Task: find the biaxial strain in the (0001) plane at which KCaCO3F (P-6m2) has a minimum direct gap of 4.859 eV, within 0.005 eV. The runs use revTPSS in VASP. The geometries used here were relaxed with another method, r2SCAN. We can run the calculation at -2, -1, 0, +1 and +2 % only.

We begin at 0 % and get 4.837 eV.

The result is too low. To find which way to go, the next run is at +2 %. It gives 4.771 eV.

From the last two runs, a straight line puts the target at about -0.7 %. The nearest setting is -1 %. There we get 4.859 eV.

The search ends here. At -1 %, the value is 4.859 eV, within the tolerance.